The task is to find the isotropic strain at which ZnS (wurtzite) has a width of the top valence band of 2.17 eV. A deviation of 0.01 eV is allowed. Each run is a calculation with r2SCAN, done in the unnamed code. A calculation is possible at -2.71, -2.62, -1.24, -0.85 and 0 %, but at no other setting.

The first run is at −1.24 %. It gives 2.31 eV. The value is above the target. We do not yet know the direction. A second run at −2.62 % gives 2.47 eV. Draw a straight line through the last two results. It meets the target near −0.032 %. We run at 0 %, the closest setting. The result is 2.18 eV. This meets the target of 2.17 eV within the tolerance. The search took three runs.